This page records a search for the biaxial strain in the (001) plane that brings the band gap of Zr2HfTiO8 (P-1) to 2.789 eV (tolerance 0.007 eV), using MS2 as implemented in VASP 6.6.1. All calculations start from structures relaxed with r2SCAN. Results can be obtained at -3, -1.5, 0, +1.5 and +3 %, but not at intermediate or further settings.

The first run, at 0 %, gives 2.827 eV.

Being above the target, the first value does not by itself indicate how to proceed, so +3 % is tried next and gives 2.744 eV.

A linear estimate from the last two results places the target near +1.4 %, so the next run is made at +1.5 %, yielding 2.785 eV.

The tolerance is satisfied with this run, which concludes the search after three runs.